## How the density of Bi2SeO2 (I4/mmm) depends on strain along [100] under uniaxial stress: status of the search

This part concerns Bi2SeO2 (I4/mmm). Using r2SCAN calculations in the unnamed plane-wave code, I search for the strain along [100] under uniaxial stress at which its density is 9.495 g/cm³, give or take 0.006 g/cm³. My runs are restricted to -1.5, -0.75, 0, +0.75 and +1.5 %.

I started at 0 %, which gives 9.438 g/cm³. The value so far was too low. Since stretching a crystal usually lowers its density, I moved to -0.75 %, on the side this points to, and obtained 9.464 g/cm³. The linear estimate from the last two runs is about -1.64 %. At -1.5 %, the nearest setting I can use, the result is 9.492 g/cm³. Since this is within the tolerance, no further runs were needed.